Among 9 crystals of three elements, one with a mean nearest-neighbour distance of 2.8873 Å within 0.0300 Å is sought. Candidates are calculated one after the other with PET-OMat-S using UPET 0.3.1.

Values of the mean atomic mass, available beforehand for every candidate, are collected in the table below.

| candidate | structure | mean atomic mass (u) |
|---|---|---|
| GeSnN2 | R3m | 55 |
| AlGaCo2 | P4/mmm | 54 |
| Fe7NiN2 | P4/mmm | 48 |
| CsZr2P2 | I4/mmm | 75 |
| Zn2Cd5S7 | R3m | 66 |
| CdPbO2 | P4/mmm | 88 |
| InNi2Cu | P-6m2 | 74 |
| LaAlNi | P-62m | 75 |
| Zn5CdS6 | Cm | 53 |

In selecting candidates, use is made of the observation, based on earlier results for crystals of three elements, that a higher mean atomic mass is mostly associated with a larger mean nearest-neighbour distance.

The search begins with Zn5CdS6, for which the calculation gives 2.3705 Å. The result is below the target, which points to a crystal with a higher mean atomic mass. For CsZr2P2, with a mean atomic mass of 75 u, the value obtained is 2.8986 Å. The result matches the target of 2.8873 Å within the tolerance, so this crystal is identified as the one sought.